The question is at which biaxial strain in the (010) plane the volume per atom of ZrSi2O6 (C222) reaches 17.816 Å³, within 0.030 Å³. This is answered by calculations with PBE in VASP. It should be kept in mind that calculations are possible at 0, +1.5, +3 and +4.5 % and at no other settings.

The first run, at 0 %, gives 17.445 Å³. The value so far is too low. Since stretching a crystal usually gives it more volume, the next run uses +1.5 %, which gives 17.646 Å³. From a straight line through the two most recent results, the target should be met near +2.8 %. The run was made at +3 %, the nearest possible setting, giving 17.832 Å³. This falls within the tolerance, so the search is complete after three runs.

For reference, the complete set of runs is given below, in the order in which they were performed.

\begin{tabular}{lr}
\hline
strain (\%) & volume per atom (Å³) \\
\hline
0 & 17.445 \\
1.5 & 17.646 \\
3 & 17.832 \\
\hline
\end{tabular}